**A target electron affinity among sheets that contain selenium**

Below, 13 sheets that contain selenium are examined one at a time until one has an electron affinity within 0.060 eV of 4.837 eV. Each electron affinity is calculated with HSE06@PBE in GPAW. The crystal structures were relaxed beforehand with a different method, PBE+D3(BJ).

Earlier calculations give the band gap for every candidate, as shown in the following table.

| candidate | form | band gap (eV) |
|---|---|---|
| ReSeS | 2 layers | 1.814 |
| Bi4TeSe5 | single layer | 1.417 |
| Bi4Te4SeS | 2 layers | 0.819 |
| BiSb3Te5Se | single layer | 1.035 |
| Bi2SbAsTe5Se | single layer | 0.920 |
| HfSe2 | 3 layers | 1.157 |
| WTeSe | 4 layers | 1.044 |
| HfSn3Se8 | 3 layers | 0.824 |
| ZrHfSeS3 | single layer | 1.714 |
| Sb4Se3S3 | 3 layers | 0.483 |
| WMo2Se4S2 | single layer | 2.183 |
| GaIn2Se3 | single layer | 2.283 |
| GeAsSe | 3 layers | 2.280 |

Earlier results for sheets that contain selenium show that those with a larger band gap mostly have a smaller electron affinity. This guides the choice of the next candidate. The first candidate is Bi4Te4SeS, whose electron affinity comes out at 4.401 eV. Too low. Moving to a smaller band gap, the search takes Sb4Se3S3, at 0.483 eV, which returns 4.840 eV. This crystal is the one the search was for. It took two runs to find it.